The task: find the biaxial strain in the (0001) plane at which ScInN2 (R-3m) has a volume per atom of 12.27 Å³, give or take 0.01 Å³. Each trial is a PBE calculation run in VASP 6.6.1. Keep in mind that results can be obtained for -0.5, 0, +0.5 and +1 % only, so those are the settings we can check.

Run one is at −0.5 % and yields 12.19 Å³. The current value is too low, and stretching a crystal usually gives it more volume. Both together point to +0.5 % as the next setting. Running it gives 12.37 Å³. From the last two results, a straight line suggests about −0.06 %. So we try 0 %, the nearest available setting. The result is 12.28 Å³. That is within the tolerance of the target, so no further runs are needed.